**Finding the strain along [100] under uniaxial stress that gives KHf2BiO6 (Pmm2) a desired volume per atom**

The question here is at which strain along [100] under uniaxial stress the volume per atom of KHf2BiO6 (Pmm2) reaches 14.236 Å³, within 0.020 Å³. Calculations with PET-OMat-S in UPET 0.3.1 are used to answer it. Calculations are available only at the following settings: -1.5, 0, +1.5 and +3 %.

At 0 %, the first run gives 14.348 Å³. The value so far is too high. Since stretching a crystal usually gives it more volume, the next setting to try is -1.5 %, which gives 14.239 Å³. This is within the tolerance, so the search ends here after two runs.